The search covers 14 crystals of space group P3m1 and stops at one whose volume per atom is 28.9 Å³, within 0.8 Å³. Calculations use MACE-MPA-0 in MACE, one candidate per run. The known mean atomic mass of the candidates is as follows.

\begin{tabular}{lr}
\hline
candidate & mean atomic mass (u) \\
\hline
Ga2PN & 46 \\
Al7BN8 & 19 \\
MgZnSe2 & 62 \\
ZnHg2S3 & 94 \\
BaSrVSnO6 & 49 \\
Ti2WMoC2 & 67 \\
MgGeN2 & 31 \\
Cd8TeSe3S4 & 87 \\
TaW2Mo3C6 & 76 \\
ZnPb2Te2S & 128 \\
Ge7Sn & 78 \\
Fe2Co3Ni & 58 \\
ZnHgTeSe & 118 \\
Ga2BiAs & 106 \\
\hline
\end{tabular}

The choice of candidate follows a trend from earlier results for crystals of space group P3m1: where the mean atomic mass is higher, the volume per atom is mostly larger as well. The search starts with ZnHg2S3, which gives 24.7 Å³. Since the value is below the target, a crystal with a higher mean atomic mass is chosen next. This is Ga2BiAs, at 106 u, and it gives 28.6 Å³. This crystal meets the target of 28.9 Å³, found after two runs.